One by one, 11 crystals of space group Imm2 can be calculated with r2SCAN in the unnamed code. The question is which of them has a mean nearest-neighbour distance of 2.8141 Å, within 0.0300 Å.

We already have the mean atomic mass of each crystal, as listed here.

| candidate | mean atomic mass (u) |
|---|---|
| GaIn2As3 | 87.35 |
| Ge3Sn2C | 77.89 |
| GaIn2P3 | 65.38 |
| Al5CoPd3 | 57.01 |
| In5SbAs4 | 99.55 |
| Cu2SnO3 | 48.97 |
| CoNiRuGe6 | 72.72 |
| ZrAu7Pt | 185.01 |
| HfNbSnO6 | 54.01 |
| GaIn2N3 | 56.90 |
| WMoC2 | 75.95 |

The search is guided by earlier results for crystals of space group Imm2, in which a higher mean atomic mass usually came with a larger mean nearest-neighbour distance.

Calculated first, HfNbSnO6 yields a mean nearest-neighbour distance of 2.1552 Å.

Since the result is too low, the search turns to ZrAu7Pt, whose mean atomic mass is higher at 185.01 u. Its result is 2.8094 Å.

This is the crystal the search was looking for, found after two runs.